Finding the biaxial strain in the (100) plane that gives TiVSi4 (F222) the wanted strain normal to the plane

This search concerns TiVSi4 (F222). We want the biaxial strain in the (100) plane at which its strain normal to the plane is -0.3 %, within 0.1 %. All runs use r2SCAN in VASP. The available settings are -2, -1, +1 and +2 %. No other values can be used.

The search starts at +2 %, with a result of -0.6 %. The value so far is too low. Since a crystal that is stretched in a plane usually gets thinner across it, we move to -1 %. It gives 0.3 %.

A straight line through the last two points crosses the target near +1.0 %. The closest setting we can run is +1 %. It gives -0.3 %. This is close enough to -0.3 %. We stop after three runs.